**Locating a crystal with a specified maximum zone-centre phonon frequency without LO shift among crystals of three elements**

Calculations with r2SCAN in the unnamed code were made, one candidate at a time, to find which of 10 crystals of three elements reached a maximum zone-centre phonon frequency without LO shift of 341.4 cm⁻¹, within 10.0 cm⁻¹.

For each candidate, the volume per atom from earlier calculations is collected in the table below.

```
candidate          volume per atom (Å³)
ZnCd3S4 (P3m1)                   23.900
ThZr2O6 (C2/m)                   14.710
LiFeP (P4/nmm)                   13.128
ScGaN2 (R-3m)                    10.367
Nb2SbC (P6_3/mmc)                15.966
Cd2HgSe3 (P3m1)                  29.080
Al3GaSb4 (R3m)                   29.318
TiPd3Si8 (Pm-3m)                 16.446
Al2In3As5 (R3m)                  26.140
MgHg2S3 (Imm2)                   24.816
```

Earlier results for crystals of three elements showed that those with a larger volume per atom mostly had a lower maximum zone-centre phonon frequency without LO shift, and this guided the choice of candidates. Starting with TiPd3Si8, the maximum zone-centre phonon frequency without LO shift was found to be 375.7 cm⁻¹. As the result lay above the target, MgHg2S3 was taken next for its larger volume per atom of 24.816 Å³, and it gave 345.6 cm⁻¹. The search therefore ended with this crystal, which came within the tolerance of the target.